How the biaxial strain in its plane changes the electron affinity of GaSe (single layer)

Here is our question. At which biaxial strain in its plane does the electron affinity of GaSe (single layer) reach 4.05 eV, within 0.03 eV? We answer it with LDA calculations in VASP. Keep in mind that only a few settings are available. They are -2, -1, 0, +1 and +2 %.

First we try 0 %. We obtain 3.88 eV.

The target is higher than this. With only one run, the direction is unknown. So we also calculate at −1 %, which yields 3.69 eV.

The last two runs define a straight line. That line hits the target near +0.9 %. We run at +1 %, the nearest setting, and obtain 4.07 eV.

That is what we wanted. The target of 4.05 eV is reached within the tolerance, and the search ends after three runs.